At which strain along [010] under uniaxial stress does the volume per atom of AgPtMo2 (Pmm2) reach 14.911 Å³, within 0.010 Å³? Calculations with LDA in VASP answer this. Calculations are available only at the following settings: -3.6, -2.4, -1.2 and 0 %.

We begin at -2.4 % and obtain 14.837 Å³. The value so far is too low. Since stretching a crystal usually gives it more volume, the next setting lies on the side that corrects this, and it is 0 %. It gives 14.997 Å³. The last two runs, joined by a straight line, point to roughly -1.3 %. At -1.2 %, the nearest available setting, the result is 14.910 Å³. This lies within the tolerance of the target, so the search ends after three runs.